### Screening of crystals that contain tungsten for a chosen minimum direct gap

Here the question is which of 15 crystals that contain tungsten reaches a minimum direct gap of 1.133 eV within 0.060 eV, answered by calculating one candidate at a time with rVV10 in the unnamed code.

Listed below is the formation energy for each candidate, as known from earlier calculations.

| candidate | formation energy (eV/atom) |
|---|---|
| WMo3S8 (Imm2) | -0.95 |
| WMoO6 (P2_1/m) | -2.17 |
| WO2 (R3m) | -2.02 |
| W3Te5O (Cm) | -0.22 |
| WMo3Te3Se5 (P3m1) | -0.37 |
| WMoSeS3 (Pm) | -0.84 |
| W3Te5Se (Cm) | -0.04 |
| W2MoS6 (P3m1) | -0.92 |
| W2TeSe3 (C2/m) | -0.32 |
| WTe2 (P6_3/mmc) | 0.03 |
| W3Te5S (Cm) | -0.11 |
| WMoTe3S (C2/m) | -0.27 |
| W2TeSe3 (Cm) | -0.32 |
| WMoO6 (Pm) | -2.18 |
| W2TeS3 (P3m1) | -0.61 |

The choice of candidates was guided by earlier results for crystals that contain tungsten, in which those with a higher formation energy mostly show a smaller minimum direct gap. Calculation starts with W3Te5Se, which gives 0.944 eV. Since the value is below the target, the next choice is W2TeSe3 (Cm), whose formation energy is lower at -0.32 eV/atom. The result is 1.145 eV. Hence this crystal is the one being looked for, and no further candidates need to be examined.